Which of 10 crystals that contain sulfur reaches a band gap of 2.8 eV? A deviation of up to 0.1 eV is accepted. The candidates are calculated one after the other, using r2SCAN+D4 in VASP 6.6.1. Structures were not relaxed in this step. They had been relaxed beforehand with PBEsol. For each candidate, the mean atomic mass is already known. It is given below.

| candidate | mean atomic mass (u) |
|---|---|
| In2CuAgS4 (P-4m2) | 66 |
| MgAg2SiS4 (P1) | 50 |
| Mg4Te2SeS (P1) | 58 |
| K5Na3S4 (P-43m) | 33 |
| In3SbS3 (R3c) | 80 |
| Hg5SeS4 (R3m) | 121 |
| Li6HS2I (C2) | 23 |
| Hg4TeS3 (P-4m2) | 128 |
| Mg3CdSe2S2 (Cmm2) | 51 |
| Be8SeS7 (F-43m) | 23 |

For crystals that contain sulfur, earlier results link the mean atomic mass to the band gap. A higher mean atomic mass mostly means a smaller band gap. Candidates are chosen accordingly.

1. Run 1: Mg4Te2SeS. Result: 2.6 eV.
2. Too low. The next pick is Mg3CdSe2S2, whose mean atomic mass is lower, at 51 u. It gives 2.8 eV.

Its value meets the target of 2.8 eV within the tolerance. The search stops with this crystal.